Which of 10 crystals of space group Cm that contain arsenic has a formation energy of −0.252 eV/atom, within 0.020 eV/atom? We calculate the formation energy for one candidate at a time, with r2SCAN in VASP.

The volume per atom of every candidate is already known from earlier calculations. Here they are.

| candidate | volume per atom (Å³) |
|---|---|
| Ta2Nb4AsP5 | 16.1 |
| GaIn4Sb4As | 32.5 |
| Al2Ga3InAs5P | 23.3 |
| Al6As5P | 22.4 |
| AlGa2In2AsP4 | 22.8 |
| AlIn3SbAsP2 | 27.1 |
| AlIn5SbAs3P2 | 27.5 |
| AlGa5Sb4As2 | 26.8 |
| WMoSbAsP2 | 17.1 |
| AlGa2SbAs2 | 24.8 |

Among crystals of space group Cm that contain arsenic, a larger volume per atom mostly goes with a higher formation energy, according to earlier results. The search uses this to pick the next candidate.

First up is Ta2Nb4AsP5, with a formation energy of −1.011 eV/atom. The result is below the target. We turn to a crystal with a larger volume per atom: GaIn4Sb4As, at 32.5 Å³. Its result is −0.258 eV/atom. That matches the target of −0.252 eV/atom. The search ends here, after two runs.